We want to know at which pressure the mean nearest-neighbour distance of HfCo2 (cubic Laves) comes to 2.5388 Å, give or take 0.0020 Å. The calculations were done with r2SCAN in VASP. Keep in mind that we can run it at 0, 3, 6, 9 and 12 GPa, and at no other setting.

The first setting tried was 3 GPa, and it gave 2.5269 Å.

Up to now the value is too low. It is known that pressure usually brings the atoms closer together. Following that, the search moves on to 0 GPa, where the result is 2.5382 Å.

This result is close enough to 2.5388 Å, so no further runs are needed. The search took two runs in total.